At what thickness of a film with (11-20) faces does the mean nearest-neighbour distance of TaP (WC type) reach 2.487 Å, within 0.001 Å? Calculations with PET-OMat-S in UPET are used to answer this. Runs can be performed only at 6.6, 8.2, 9.9 and 11.5 Å.

Starting at 8.2 Å, one obtains 2.501 Å. Since the result is too high and its trend with the setting is not yet known, a further run follows at 6.6 Å, with 2.487 Å. This falls within the tolerance of the target, so the search ends.